**The volume per atom as a search criterion across crystals of space group Pm-3m**

This search covers 12 crystals of space group Pm-3m. We seek a volume per atom of 40.74 Å³ within 1.00 Å³. Each candidate is calculated in turn with PBE in VASP 6.6.1. The table lists the mean atomic mass of each candidate, which is already known.

| candidate | mean atomic mass (u) |
|---|---|
| ScAl3F | 28.98 |
| InCd3O | 93.61 |
| ZrS4 | 43.89 |
| Be4Pd | 28.49 |
| Na4I | 43.77 |
| Li3OF | 11.16 |
| W2C3 | 80.74 |
| YB7 | 20.57 |
| Sn4Te | 120.49 |
| Al4B3P | 21.42 |
| Cu3O2 | 44.53 |
| TiIn4 | 101.43 |

The choice follows a trend from earlier results for crystals of space group Pm-3m: where the mean atomic mass is higher, the volume per atom is mostly larger.

The search begins with TiIn4, which gives 31.94 Å³. Below the target, the search moves to a higher mean atomic mass and takes Sn4Te (120.49 u). This gives 40.28 Å³. The result is close enough to 40.74 Å³, so this is the crystal looked for.